### Searching crystals that contain molybdenum for a wanted transverse speed of sound

Using UPET with PET-OMat-S, we calculate the transverse speed of sound of 16 crystals that contain molybdenum one at a time until one comes within 0.080 km/s of 4.471 km/s. Each candidate's mean nearest-neighbour distance has been calculated before, and the values are gathered here.

\begin{tabular}{lrr}
\hline
candidate & structure & mean nearest-neighbour distance (Å) \\
\hline
NbWMo2 & P2/m & 2.760 \\
WMoSi2C4 & P3m1 & 1.932 \\
MoO3 & ReO3 type & 1.907 \\
TaReMoP3 & Amm2 & 2.470 \\
WMoO6 & Cmmm & 1.914 \\
NbCo6Mo & P4/mmm & 2.526 \\
Co4CuIrWMo & Pm & 2.530 \\
Cr3Mo3Sn2 & R32 & 2.546 \\
WMo3N4 & C2/m & 2.177 \\
TiCo4Mo & F-43m & 2.468 \\
TiCo4Mo & Pmma & 2.457 \\
Hf2NbMoN4 & P3m1 & 2.245 \\
ZrNb3Mo2C3 & P3m1 & 2.178 \\
FeMoAs2 & Pmn2\_1 & 2.453 \\
Ta5Mo3 & P4/mmm & 2.777 \\
TiTaAl9Mo & Fmm2 & 2.690 \\
\hline
\end{tabular}

Earlier results for crystals that contain molybdenum show that those with a larger mean nearest-neighbour distance mostly have a lower transverse speed of sound, which helps guide the choice here.

1. We begin with TiTaAl9Mo, whose transverse speed of sound comes out as 4.229 km/s.
2. Too low, so a smaller mean nearest-neighbour distance is called for. The next choice is Cr3Mo3Sn2, at 2.546 Å, and it yields 2.679 km/s.
3. Against the rule of thumb, the result for Cr3Mo3Sn2 moved away from the target, so the mean nearest-neighbour distance is clearly not all that counts. The search continues. With the result below the target, we try MoO3, whose mean nearest-neighbour distance of 1.907 Å is smaller. Its result is 5.133 km/s.
4. From a linear estimate based on the last two results, the target lies at a mean nearest-neighbour distance of about 2.079 Å. Among those left, WMo3N4 is nearest (2.177 Å) and gives 4.463 km/s.

So this crystal is the one sought, found in four runs.